Choosing among films with (110) faces to match a set minimum direct gap

Using r2SCAN in the unnamed plane-wave code, we look through 15 films with (110) faces one by one for a minimum direct gap of 1.1 eV, within 0.2 eV. The mean nearest-neighbour distance of each candidate is already known from earlier calculations and is listed below.

| candidate | crystal structure | film | mean nearest-neighbour distance (Å) |
|---|---|---|---|
| CuCl(110) | zinc blende | 7.5 Å | 2.223 |
| Bi2SeO6(110) | Ccce | 5.3 Å | 1.863 |
| ThSiO4(110) | I4_1/amd | 12.6 Å | 1.755 |
| Cs4TlCl5(110) | I4 | 15.1 Å | 3.291 |
| Y2Si2O7(110) | C2/m | 10.8 Å | 1.733 |
| LaNiBi(110) | half-Heusler | 9.4 Å | 2.627 |
| CdSiBi2(110) | I-42d | 11.5 Å | 2.723 |
| Pb2SeS(110) | P2/m | 11.0 Å | 2.800 |
| GaAlSb2(110) | I-42d | 4.3 Å | 2.608 |
| AgCl(110) | rock salt | 21.2 Å | 2.729 |
| Mg5Zn2O7(110) | – | 10 Å, Zn at the surface | 2.058 |
| InAgSe2(110) | I-42d | 6.6 Å | 2.557 |
| ZnCdO2(110) | P4/mmm | 9.2 Å | 2.163 |
| MgZnTe2(110) | I-42d | 6.7 Å | 2.632 |
| SnO2(110) | Pbcn | 7.3 Å | 1.998 |

For films with (110) faces, previous results suggest that the minimum direct gap is usually smaller when the mean nearest-neighbour distance is larger. This steers the search.

Starting with InAgSe2(110), the result is 1.8 eV. Since the value is too high, a crystal with a larger mean nearest-neighbour distance comes next. That is Pb2SeS(110), at 2.800 Å, and it yields 1.0 eV. This is within tolerance. The answer is Pb2SeS(110), with a value of 1.0 eV, found after two runs.